Among 17 crystals that contain gallium, a crystal with an isotopically pure lattice thermal conductivity at 300 K of 26.0 W/(m K), within 1.0 W/(m K), is sought. Each isotopically pure lattice thermal conductivity at 300 K comes from a PBEsol calculation in the unnamed code, done one candidate after another. Each candidate's Debye temperature, known from earlier calculations, is given in the following table.

| candidate | elastic Debye temperature (K) |
|---|---|
| AlGaIn2Sb4 (R3m) | 220.8 |
| GaInO3 (R32) | 491.5 |
| Ga4B2Sb3As3 (P3m1) | 285.3 |
| AlGa2In2P5 (I-4m2) | 373.4 |
| ZnGaAgSe3 (Cm) | 229.1 |
| AlGaSbP (P3m1) | 335.8 |
| Ga5InAs6 (P3m1) | 304.4 |
| Mg2GaIn3O8 (R-3m) | 478.3 |
| Ga7Sb6As (R3m) | 261.6 |
| Ga2In3N5 (Imm2) | 445.8 |
| GaIn4Sb2P3 (Imm2) | 253.1 |
| AlGaInP3 (Imm2) | 391.3 |
| Ga7Sb2As2P3 (R3m) | 332.1 |
| GaIn2SbAs2 (I-4m2) | 234.2 |
| Al2Ga4Sb3As3 (P3m1) | 293.1 |
| GaAlAs2 (P-4m2) | 353.1 |
| Ga2In5As7 (R3m) | 253.7 |

The choice is guided by earlier results for crystals that contain gallium: those with a higher Debye temperature mostly have a higher isotopically pure lattice thermal conductivity at 300 K.

Ga5InAs6 is the first candidate. Its isotopically pure lattice thermal conductivity at 300 K is 16.3 W/(m K).

Too low. Next comes AlGa2In2P5, whose Debye temperature is higher at 373.4 K, and it gives 32.9 W/(m K).

A straight line through the last two results puts the target at a Debye temperature of about 344.7 K. Of those left, GaAlAs2 comes nearest (353.1 K), and it gives 37.3 W/(m K).

Contrary to the rule of thumb, the value for GaAlAs2 is further from the target, so more than Debye temperature matters. The search proceeds. Ga7Sb2As2P3 follows, as its Debye temperature of 332.1 K is lower and the last result was too high. The result is 15.0 W/(m K).

Using a straight line through the last two results, the target Debye temperature is about 342.5 K. Among the remaining candidates AlGaSbP is closest, at 335.8 K, and yields 26.2 W/(m K).

The search is complete, since this crystal's result is within the tolerance.